### Matching a wanted effective electron mass within crystals that contain tin

The task is to find an effective electron mass of 0.46 mₑ, within 0.01 mₑ, among 12 crystals that contain tin. Candidates are calculated one at a time using LAK in VASP 6.6.1. All crystals entered the calculations in structures previously relaxed with r2SCAN+D3(BJ).

Earlier calculations already provide the minimum direct gap for every candidate, listed here.

```
candidate         minimum direct gap (eV)
ZrHfSnSe6 (P3m1)                      1.5
ZnSn3O4 (Pmm2)                        1.9
MgCd2SnO4 (Amm2)                      0.9
ZrSn3Se8 (P-3m1)                      0.7
MgSnO2 (Imma)                         2.1
MgSn5O6 (P4mm)                        1.7
ZrHfSnS6 (P3m1)                       2.1
SnSeS (P6_3mc)                        1.6
Sn2Se3S (P2_1/m)                      1.3
Sn3Se4S2 (P3m1)                       1.6
SnBr4 (P2_1/c)                        3.2
Pt2Sn2SeS7 (Cm)                       1.8
```

In earlier results for crystals that contain tin, the minimum direct gap and the effective electron mass mostly rose together, with a larger minimum direct gap matching a larger effective electron mass. This informs which candidate comes next.

We begin with SnBr4, which gives 0.67 mₑ.

This is too high, so the next candidate has a smaller minimum direct gap: MgSnO2, with 2.1 eV. It gives 0.81 mₑ.

Against the rule of thumb, MgSnO2 took the value further from the target. The minimum direct gap alone does not decide the outcome, and we go on. Since the value is above the target, we turn to MgCd2SnO4, with a smaller minimum direct gap of 0.9 eV. It returns 0.38 mₑ.

A linear estimate from the last two results gives a minimum direct gap of about 1.1 eV. The closest remaining candidate is Sn2Se3S, at 1.3 eV, which yields 0.37 mₑ.

Sn2Se3S did not follow the expected trend: its result lies further from the target. Other factors besides the minimum direct gap matter, and the search continues. Since the value is below the target, we turn to MgSn5O6, with a larger minimum direct gap of 1.7 eV. It returns 0.38 mₑ.

To raise the value, the next candidate has a larger minimum direct gap. This is ZnSn3O4 at 1.9 eV, giving 0.46 mₑ.

With this, the crystal that was looked for is found.